Finding the biaxial strain in the (0001) plane that gives GaN (wurtzite) a chosen density

What biaxial strain in the (0001) plane brings the density of GaN (wurtzite) to 6.04 g/cm³? We accept anything within 0.01 g/cm³ and find it with rSCAN calculations in GPAW 26.7.0. The list of possible settings is short: -1, -0.5, 0, +0.5 and +1 %. Nothing outside that list can be run.

The first run is at −0.5 %, and it gives 5.99 g/cm³.

The value so far is too low. We know that stretching a crystal usually lowers its density, so the next setting should be on the side this points to. That is −1 %, and it gives 6.04 g/cm³. This result is close enough to the target of 6.04 g/cm³, which ends the search.